At which biaxial strain in the (001) plane would the density of Rh (fcc) come to 12.37 g/cm³, within 0.02 g/cm³? We answered this with GFN1-xTB runs in tblite. The search was limited to the settings for which runs were possible, namely -3, -2, -1 and 0 %.

A first run at 0 % gave 12.00 g/cm³.

Because stretching a crystal usually lowers its density, and the value so far was too low, we moved to -1 %. It gave 12.13 g/cm³.

From a straight line through the last two points, the target lay at about -2.8 %. The run at -3 %, the nearest setting, gave 12.38 g/cm³.

It was within the tolerance, so the search stopped there.